At which share of Zn replaced by Mg does the density of Zn6TeSe3S2 (Pm) reach 4.9 g/cm³, within 0.1 g/cm³? I answered this with MACE-MPA-0 calculations in MACE. Runs are possible at 0, 16.7, 50, 83.3 and 100 % and at no other settings.

First run: 83.3 %, result 3.2 g/cm³.

The result is too low. I made a second run at 100 % to find the direction, and it gives 2.9 g/cm³.

Wrong direction. Next is 16.7 %, on the other side, giving 4.5 g/cm³.

That step went the right way but not far enough, so I went further, to 0 %. It gives 4.9 g/cm³.

The target of 4.9 g/cm³ is met within the tolerance, and the search stops.